We look for the biaxial strain in the (0001) plane that brings the strain normal to the plane of LaPd2 (P6/mmm) to 2.796 % (tolerance 0.300 %), calculating with PBE in SIESTA 5.4.2. The calculations can be run at -2, -1, +1 and +2 % and at no other settings.

Starting at +1 %, the result is -1.526 %. So far the result is too low. It is known that a crystal that is stretched in a plane usually gets thinner across it, so -1 % is the next setting to try. It gives 1.411 %. A straight line through the last two runs reaches the target at about -1.9 %. The nearest available setting is -2 %, which gives 2.602 %. This meets the target of 2.796 % within tolerance, and the search ends after three runs in total.

The runs discussed on this page are summarised in the table below, in the order they were made.

```
strain (%)  normal strain (%)
1                      -1.526
-1                      1.411
-2                      2.602
```